At which pressure does the band gap of KTaSO2 (P4/mmm) come to 0.67 eV, within 0.01 eV? I tried to answer this with PBE calculations in VASP 6.6.1. I could only run the calculations at 0, 5, 10, 15 and 20 GPa, so the answer has to come from those settings.

I started at 0 GPa and got 0.81 eV. At the edge of the available range, the first setting gives a value above the target. The search is thus restricted to one side. Setting 5 GPa is tried next and yields 0.78 eV. Fitting a straight line to the last two runs points to about 23.3 GPa. The nearest setting, 20 GPa, gives 0.67 eV. That result lies within the tolerance, so three runs were all it took.